We looked for the biaxial strain in the (001) plane that brings the minimum direct gap of TiSiN2O (P2_1) to 2.712 eV (tolerance 0.010 eV), calculating with r2SCAN in VASP. We can carry out calculations at 0, +1.5, +3 and +4.5 %, and at no other settings.

A first calculation at 0 % yields 2.864 eV. Starting from an extreme setting gave a value above the target. That leaves only the settings on one side, and +1.5 % comes next, at 2.808 eV. A straight line through the last two runs reaches the target at about +4.1 %. The nearest available setting is +4.5 %, which gives 2.670 eV. Linearly, the target should lie near +3.6 %. The closest setting available is +3 %, and it gives 2.742 eV. No setting meets the tolerance. The target of 2.712 eV lies between the results for the neighbouring settings +3 % and +4.5 %, but neither is close enough. The closer is +3 %, at 2.742 eV. A straight line between the two results reaches the target at about +3.6 %.